At what biaxial strain in the (0001) plane does the volume per atom of MoTeS (P-3m1) reach 21.17 Å³, within 0.03 Å³? Calculations with SevenNet-l3i5+D3(BJ) in SevenNet answer this. Only -0.8, 0, +0.8 and +1.6 % are open to calculation.

Start at +0.8 %. This gives 21.04 Å³. The result is too low, and stretching a crystal usually gives it more volume. So +1.6 % is the next setting. It yields 21.18 Å³. That is within the tolerance, so no further run is needed. Total: two runs.